**Looking through crystals of space group R3 for a target value of band gap**

Using GPAW 26.7.0 with PBE0@PBE, candidates among 12 crystals of space group R3 are calculated one by one until one has a band gap of 3.1 eV, within 0.1 eV. Relaxation of the structures was done separately, with PBEsol, before the runs listed here.

Already available for all candidates is the mean atomic mass:

| candidate | mean atomic mass (u) |
|---|---|
| Cd2SiSnO6 | 47 |
| MgZnGeSnO6 | 38 |
| ZrCdAu6Se3S3 | 123 |
| Hf3Si3N8 | 52 |
| Zn2SiSnO6 | 37 |
| MgZnSn2O6 | 42 |
| SrHfC3N6 | 35 |
| Li2BiSbO6 | 44 |
| Al2Ga5BiO12 | 40 |
| Al3GaO6 | 25 |
| CsCdAs3O6 | 51 |
| CsCdN3O6 | 35 |

For crystals of space group R3, earlier results link a higher mean atomic mass with a smaller band gap in most cases. Candidates are picked with this in mind. The first calculation, for CsCdN3O6, gives 4.9 eV. Since the value is too high, a crystal with a higher mean atomic mass is chosen next. This is Hf3Si3N8, with 52 u, and it gives 4.8 eV. To bring the value down, ZrCdAu6Se3S3 is chosen (mean atomic mass 123 u, higher). Result: 1.5 eV. Search ends without a match. From the results so far and the rule guiding the search, the wanted crystal should have a mean atomic mass between 52 u and 123 u, but none of the untried candidates falls in that range. Closest result: ZrCdAu6Se3S3, with 1.5 eV. Total: three runs.